Here it is shown how one of 10 crystals that contain molybdenum can be found with a volume per atom within 0.2 Å³ of 9.7 Å³. Each calculation is made with SCAN in GPAW 26.7.0 and covers a single candidate.

Each candidate has a known mean atomic mass, and these values are listed in the following table.

| candidate | mean atomic mass (u) |
|---|---|
| TiMoN2 (P-6m2) | 43 |
| MoC (WC type) | 54 |
| WMo (R-3m) | 140 |
| TaW2Mo (Pmmm) | 161 |
| HfMoN2 (P-6m2) | 76 |
| MoP (WC type) | 63 |
| ZrMoN2 (P-6m2) | 54 |
| ReMoP2 (P-3m1) | 86 |
| TaMo (CsCl type) | 138 |
| WMo (Cmmm) | 140 |

The choice of candidates can be guided by earlier results for crystals that contain molybdenum. In those, the volume per atom was mostly larger when the mean atomic mass was higher.

A value of 10.8 Å³ is obtained for HfMoN2, the first candidate. The value is too high. The next candidate is therefore MoC, whose mean atomic mass of 54 u is lower, and 10.3 Å³ is found for it. The result lies above the target. For this reason TiMoN2 is taken next, as its mean atomic mass is lower (43 u). A value of 9.8 Å³ is obtained. The target, 9.7 Å³, is met within the tolerance, so the search ends with this crystal after three runs.